The number of layers at which SnO (P4/nmm) reaches a given electron affinity

The task is to find the number of layers at which SnO (P4/nmm) has an electron affinity of 4.01 eV, within 0.06 eV. The runs use PBEsol in GPAW. The geometries come from an earlier relaxation with PBE+D3(BJ). The set of possible settings is fixed. It consists of 1, 2, 3 and 4 layers.

At 3 layers, the first run gives 3.91 eV. A second run is needed to find the direction, since the value is too low. At 4 layers it gives 4.05 eV. This lies within the tolerance. The search ends.